For NaTaO3 (cubic perovskite), the pressure giving a lattice parameter a of 3.890 Å within 0.004 Å is searched for, using r2SCAN+D3(BJ)-ATM+SOC as implemented in the unnamed code. The settings considered here are restricted to 0, 4, 8 and 16 GPa.

Starting at 0 GPa, the calculation gives 3.937 Å. It is known that pressure usually shortens the lattice parameters. With the current value too high, the calculation was therefore repeated at 8 GPa, which yielded 3.892 Å. The target is thus reached within the tolerance, and the search was completed after two runs.